Using r2SCAN+rVV10 in VASP, I search for the biaxial strain in the (100) plane that gives MoO3 (Pnma) a minimum direct gap of 3.021 eV, with a tolerance of 0.010 eV. The workflow only runs at a fixed set of settings, so I can choose among -0.8, 0, +0.8 and +1.6 % and no other values.

The run at 0 % comes first and gives 3.125 eV. Too high so far. I need a second point to see the direction, and the run at +0.8 % gives 3.191 eV.

A linear estimate from the last two runs puts the target near -1.26 %, so I run at -0.8 %, the closest setting available. It gives 3.020 eV. This result is close enough to the target of 3.021 eV, and I end the search after three runs.